Tuning the density of SrTi2GeO6 (P4/mmm) by pressure

The aim is to find the pressure at which the density of SrTi2GeO6 (P4/mmm) reaches 5.053 g/cm³, within 0.008 g/cm³. Calculations with PBEsol in CP2K are used to answer this. Runs can be carried out at 0, 2, 4 and 6 GPa, and at no other settings.

At 0 GPa, the initial calculation yields 4.998 g/cm³.

As the result is too low and pressure raises the density, the search moves to 2 GPa. That run gives 5.050 g/cm³. The result is close enough to the target value of 5.053 g/cm³, so the search ends after two runs.